**The biaxial strain in the (001) plane at which CeO2 (fluorite) reaches a target strain normal to the plane**

We want to find the biaxial strain in the (001) plane at which the strain normal to the plane of CeO2 (fluorite) reaches -0.3 %, within 0.1 %. To answer this, we run calculations with PBEsol in GPAW 26.7.0. We can only run the calculations at -1, -0.5, +0.5 and +1 %.

We begin with a run at -0.5 %, which gives 0.3 %. The current value is too high, and a crystal that is stretched in a plane usually gets thinner across it. The next setting is therefore +1 %. It returns -0.6 %. We fit a straight line to the last two runs and find the target at roughly +0.50 %. Running at +0.5 %, the nearest available setting, gives -0.3 %. The result falls within the tolerance, so no further run is needed.